### Finding a wanted band gap among crystals that contain carbon

We search 10 crystals that contain carbon for one with a band gap of 3.1 eV, within 0.2 eV. Each candidate is calculated in turn with r2SCAN+rVV10 in the unnamed code. The mean atomic mass is already known for every candidate and is listed below.

```
candidate	structure	mean atomic mass (u)
CO2	R-3c	15
CS2	R-3c	25
ScTl3C3	P6_3/mmc	99
Te2C	Pbcn	89
Te2C	R-3c	89
Ta2CN	Cmc2_1	97
PH5C4SO4	P-1	12
YC2	I4/mmm	38
ScAl3C3	P6_3/mmc	23
H5C4SNO4	P-1	11
```

The choice is guided by a trend seen in earlier results for crystals that contain carbon: a higher mean atomic mass mostly means a smaller band gap. The first candidate is Te2C (Pbcn), and its band gap comes out as 0.9 eV. This is too low, so we go to a crystal with a lower mean atomic mass: YC2, whose mean atomic mass is 38 u. It gives 0.0 eV. This goes against the rule of thumb, since YC2 moved away from the target. The mean atomic mass is clearly not the only factor, and the search goes on. Since the value is too low, we move to H5C4SNO4, which has a lower mean atomic mass (11 u). The result is 3.9 eV. A straight line through the last two results puts the target at a mean atomic mass of about 17 u. Of the crystals left, CO2 comes nearest, at 15 u, and gives 7.3 eV. The result for CO2 moved away from the target, against the rule of thumb. So the mean atomic mass is not all that counts. We continue the search. Since the value is too high, we move to CS2, which has a higher mean atomic mass (25 u). The result is 3.1 eV. This is the crystal we were after, which ends the search after five runs.